**Matching a target maximum zone-centre phonon frequency without LO shift within a set of crystals of space group P4/mmm**

We want to find, among 10 crystals of space group P4/mmm, one whose maximum zone-centre phonon frequency without LO shift is 646.7 cm⁻¹ to within 20.0 cm⁻¹. Each candidate is calculated in turn with PET-OMAD-S in UPET.

For guidance, the table below gives the known mean atomic mass of each candidate.

\begin{tabular}{lr}
\hline
candidate & mean atomic mass (u) \\
\hline
Hf3TiN4 & 79.9 \\
MoSiN2 & 38.0 \\
Ti6AlInC2 & 45.3 \\
TiAlC2 & 24.7 \\
LaSc2S4I & 60.5 \\
V2SiC & 35.5 \\
MgAuPd6 & 107.5 \\
TiGa & 58.8 \\
Sc6CdB2Sb & 52.6 \\
CaLaSn6 & 111.4 \\
\hline
\end{tabular}

To pick candidates, we rely on what earlier results for crystals of space group P4/mmm show: those with a higher mean atomic mass mostly have a lower maximum zone-centre phonon frequency without LO shift.

The first candidate is V2SiC, and its maximum zone-centre phonon frequency without LO shift comes out as 563.4 cm⁻¹. Below target. The next choice is TiAlC2, with a lower mean atomic mass of 24.7 u. Its result is 657.0 cm⁻¹. This crystal meets the tolerance, and the search closes after two runs.